Which of 9 films with (001) faces reaches an electron affinity of 4.720 eV, within 0.080 eV? To answer this, the electron affinity is calculated with r2SCAN in the unnamed plane-wave code, one candidate after another.

As a starting point, the table below collects the band gap of each candidate, as obtained in earlier calculations.

| candidate | crystal structure | film | band gap (eV) |
|---|---|---|---|
| SrCoGe2O6(001) | C2/c | 5.3 Å | 1.496 |
| ZnGeO3(001) | Pnma | 10.0 Å | 1.996 |
| SrHfO3(001) | Pnma | 11.5 Å | 4.264 |
| TiO2(001) | I4_1/amd | 19.4 Å | 1.756 |
| RuWO4(001) | P-42_1m | 11.3 Å | 0.373 |
| ZnSb(001) | Pbca | 8.1 Å | 0.779 |
| RuP4(001) | P-1 | 11.6 Å | 0.435 |
| Si3Ge2(001) | C2/m | 16.1 Å, H-capped | 1.151 |
| Mg4Zn3O7(001) | C2/m | 13.4 Å | 2.236 |

Previous results for films with (001) faces suggest an opposing trend: where the band gap is larger, the electron affinity is mostly smaller, and the search draws on this.

The search opens with Si3Ge2(001), for which the electron affinity comes to 3.675 eV. With the value too low, the next choice is RuWO4(001), which has a smaller band gap of 0.373 eV and gives 5.351 eV. Drawing a straight line through the two most recent results places the target near a band gap of 0.666 eV, so ZnSb(001), the closest of those left at 0.779 eV, is calculated next and yields 4.028 eV. A linear estimate based on the last two results suggests a band gap of about 0.567 eV. Of the remaining crystals, RuP4(001) (0.435 eV) lies nearest to this, and its result is 4.700 eV. It follows that this is the crystal being looked for, found after four runs.